A series of PBE0@PBE calculations with GPAW was used to identify the biaxial strain in its plane at which the minimum direct gap of ZrHf3Se8 (single layer) comes to 2.34 eV, within 0.02 eV. Prior to these calculations, the geometries were relaxed with PBE. Calculations are available only at the following settings: 0, +0.75, +1.5 and +2.25 %.

We began at 0 %, which yields 2.07 eV. A value below the target at the limiting setting restricted the search to the settings on the opposite side. Accordingly, +1.5 % was chosen for the second run, and it gave 2.28 eV. Drawing a straight line through the two most recent runs gives an estimate of about +1.93 %. The nearest setting available is +2.25 %, which yields 2.37 eV. The search ends without a setting that meets the tolerance. The target of 2.34 eV falls between the results obtained at +1.5 % and +2.25 %, which are adjacent among the available settings. The nearest value, 2.37 eV, belongs to +2.25 %. A straight line between the two results would reach the target at about +2.00 %.

The calculations described above are listed in the following table in the order in which they were performed.

```
strain (%)  minimum direct gap (eV)
0                              2.07
1.5                            2.28
2.25                           2.37
```